We wish to know the strain along [010] under uniaxial stress at which the volume per atom of W3MoTe4S4 (Pm) comes to 22.38 Å³, give or take 0.01 Å³. Calculations with r2SCAN+D3(BJ), carried out in VASP 6.6.1, will settle the question. We are restricted to the settings 0, +1, +2 and +3 %, since runs are possible at these and at no others.

At 0 % the calculation gives 22.26 Å³.
Our value is too low at this stage. Since stretching a crystal usually gives it more volume, the next setting to try is +2 %, and it gives 22.39 Å³.
This is within the tolerance, so the search stops here.